At what strain along [0001] under uniaxial stress does the transverse strain of TaMoTe2S2 (P-6m2) reach -0.088 %, to within 0.010 %? This is answered with a series of rev-vdW-DF2 calculations in VASP 6.6.1. The workflow supports runs at the following settings only: -1.6, -0.8, +0.8 and +1.6 %.

Starting at -1.6 % gives a value of 0.187 %. At this point the result is too high. It is known that a crystal that is stretched in one direction usually shrinks across it, so the search moves to -0.8 %, obtaining 0.092 %. Drawing a straight line through the two most recent points suggests about +0.72 %. The closest setting that can be used is +0.8 %, yielding -0.052 %. Since the value has moved towards the target but not reached it, +1.6 % is tried next, with a result of -0.107 %. As the neighbouring settings +0.8 % and +1.6 % bracket -0.088 % but both miss the tolerance, the search closes without a result. The nearest value is -0.107 %, obtained at +1.6 %, and a straight line between the two results meets the target at approximately +1.32 %.

The following table records each of the runs in turn, from first to last.

```
strain (%)  transverse strain (%)
-1.6                        0.187
-0.8                        0.092
0.8                        -0.052
1.6                        -0.107
```